# Choice of a crystal with a prescribed transverse speed of sound from crystals of space group P4/nmm

Which of 11 crystals of space group P4/nmm comes to a transverse speed of sound of 4.495 km/s, within 0.100 km/s? Calculations with PBEsol in GPAW, made one candidate at a time, answer this.

Earlier calculations give the mean nearest-neighbour distance for every candidate, as shown below.

\begin{tabular}{lr}
\hline
candidate & mean nearest-neighbour distance (Å) \\
\hline
CaMgSi & 2.8563 \\
KMgP & 2.8753 \\
KCdBi & 3.2054 \\
ZrSiSe & 2.6735 \\
KZnBi & 3.0646 \\
RbMgSb & 3.1715 \\
TaRuN & 2.1153 \\
NaLiTe & 2.9032 \\
KLiSe & 2.8551 \\
VRuN & 2.0009 \\
HfSiTe & 2.7466 \\
\hline
\end{tabular}

Earlier results show a tendency among crystals of space group P4/nmm: a larger mean nearest-neighbour distance mostly goes with a lower transverse speed of sound. This served as a guide for the choice. A first calculation for RbMgSb gave 1.903 km/s. This is too low, so I turned to a crystal with a smaller mean nearest-neighbour distance: TaRuN, whose mean nearest-neighbour distance is 2.1153 Å. It gave 3.450 km/s. To bring the value up, I chose VRuN, whose mean nearest-neighbour distance is smaller at 2.0009 Å. Its result was 4.482 km/s. This crystal is the one that was sought, and the search ended after three runs.